# Finding a set band gap among crystals that contain indium

Search over 12 crystals that contain indium for a band gap of 1.714 eV, within 0.200 eV. Method: HSE06. Program: VASP. One candidate per run. Geometries were not relaxed here. They were taken from a relaxation with PBEsol. The mean atomic mass of each candidate is already known:

```
candidate,mean atomic mass (u)
Gd3InN (Pm-3m),120
In6Sb4AsP (P3m1),107
YSc2InN4 (P2/m),44
ScAl2InO6 (P-3m1),31
InTlTe5 (I-4),137
GaInSbN (Pm),80
YSc2InN4 (R-3m),44
Co3InN (Pm-3m),61
Al3In4As7 (C2),76
ScInSi2O7 (C2/c),30
InAgW2O8 (P2),60
Ga2In4As3P3 (Cm),76
```

For crystals that contain indium, earlier results indicate that the band gap is mostly smaller where the mean atomic mass is higher. The search uses this to decide which candidate to try. The search starts with GaInSbN. The result is 0.000 eV. Too low, so the search moves to a lower mean atomic mass. YSc2InN4 (P2/m) has 44 u and gives 1.857 eV. This crystal meets the target. Done.